Strain along [010] under uniaxial stress as a control on the transverse strain of LaHfNO2 (I2_12_12_1)

Our target is a transverse strain of -0.612 % for LaHfNO2 (I2_12_12_1), within 0.070 %. We vary the strain along [010] under uniaxial stress and calculate each setting with MACE-MPA-0 in MACE. We treat the settings as a discrete list: -2, -1, +1 and +2 %. A run at any value outside this list is not possible.

At +1 %, our first run yields -0.319 %.

The last value is too high, and a crystal that is stretched in one direction usually shrinks across it. So we step to +2 %, where the calculation returns -0.617 %.

That value lies close enough to the target, -0.612 %, and we stop after two runs.

Exactly -0.612 % corresponds, by interpolation between the runs, to about +1.98 %.